## Search among films that contain magnesium for a target surface energy

This memo sets out a search among 13 films that contain magnesium for a surface energy of 0.523 J/m² within 0.030 J/m², calculating one candidate at a time with PET-OMAD-S+D3(BJ) in UPET 0.3.1.

Earlier calculations give the following values of mean nearest-neighbour distance for the candidates.

| candidate | crystal structure | film | mean nearest-neighbour distance (Å) |
|---|---|---|---|
| MgZnSeS(11-20) | R3m | 8.1 Å | 2.34 |
| Mg2CdSe3(010) | Cc | 12.7 Å | 2.53 |
| MgSnO3(0001) | R-3 | 18.8 Å | 2.01 |
| MgZn2SeS2(11-20) | P3m1 | 7.8 Å | 2.30 |
| MgS(001) | rock salt | 7.8 Å | 2.52 |
| Mg3ZnO4(110) | P4/mmm | 6.4 Å | 2.09 |
| MgCdTe2(110) | I-42d | 6.9 Å | 2.73 |
| MgO(110) | rock salt | 22.5 Å | 2.07 |
| Mg3P2(111) | Pn-3m | 10.4 Å | 2.52 |
| MgZnCd2S4(010) | Cm | 10.0 Å | 2.36 |
| Mg3Zn2HgO6(100) | C2 | 14.7 Å | 1.96 |
| Mg5SeS4(11-20) | R3m | 8.1 Å | 2.39 |
| MgZnHgS3(11-20) | P3m1 | 7.9 Å | 2.35 |

For films that contain magnesium, previous results indicate that the surface energy is mostly lower where the mean nearest-neighbour distance is larger. The choice of the next candidate follows this trend. MgZn2SeS2(11-20) was calculated first and gives 0.732 J/m². Being too high, this points towards a larger mean nearest-neighbour distance. The candidate MgZnCd2S4(010), with a mean nearest-neighbour distance of 2.36 Å, gives 0.658 J/m². Since the value is too high, the search moves to a larger mean nearest-neighbour distance and takes Mg5SeS4(11-20) (2.39 Å), which yields 0.791 J/m². The result for Mg5SeS4(11-20) does not follow the trend with mean nearest-neighbour distance, so the mean nearest-neighbour distance is clearly not all that counts. Being too high, this points towards a larger mean nearest-neighbour distance. The candidate MgS(001), with a mean nearest-neighbour distance of 2.52 Å, gives 0.810 J/m². MgS(001) went the wrong way, against the expected trend. Evidently the mean nearest-neighbour distance does not decide the matter alone. Being too high, this points towards a larger mean nearest-neighbour distance. The candidate Mg2CdSe3(010), with a mean nearest-neighbour distance of 2.53 Å, gives 0.630 J/m². Since the value is too high, the search moves to a larger mean nearest-neighbour distance and takes MgCdTe2(110) (2.73 Å), which yields 0.523 J/m². That matches the target of 0.523 J/m², so this is the crystal being looked for.